Task: find the strain along [001] under uniaxial stress at which the density of W5Te8 (C2/m) reaches 10.140 g/cm³, within 0.008 g/cm³. Calculations with PET-OMat-S in UPET answer this. Runs are possible only at -1.5, -0.75, 0, +0.75 and +1.5 %.

At 0 %, the first result is 10.200 g/cm³. So far the result is too high, and stretching a crystal usually lowers its density. That points to +1.5 %, which gives 10.119 g/cm³. With the target bracketed by 0 % and +1.5 %, +0.75 % is tried next. Result: 10.159 g/cm³. The search ends without a match. Between the neighbouring settings +0.75 % and +1.5 % the target of 10.140 g/cm³ is crossed, yet both results miss the tolerance. +0.75 % comes closest, at 10.159 g/cm³. Linear interpolation puts the target near +1.11 %.